# Tuning the mean nearest-neighbour distance of CuAgSn (I4mm) through the pressure

At what pressure does the mean nearest-neighbour distance of CuAgSn (I4mm) reach 2.7369 Å, within 0.0040 Å? Calculations with r2SCAN in VASP 6.6.1 answer the question. Runs were possible at a fixed set of values, namely 0, 4, 8 and 16 GPa.

A first run at 0 GPa returns 2.7565 Å. A known effect guides the next step: pressure usually brings the atoms closer together. The value so far is too high. So the search moves to 8 GPa. That run gives 2.7189 Å. Drawing a straight line through the last two results points to about 4.2 GPa. The closest setting we can use is 4 GPa. It gives 2.7352 Å. This meets the target closely enough, and the search ends.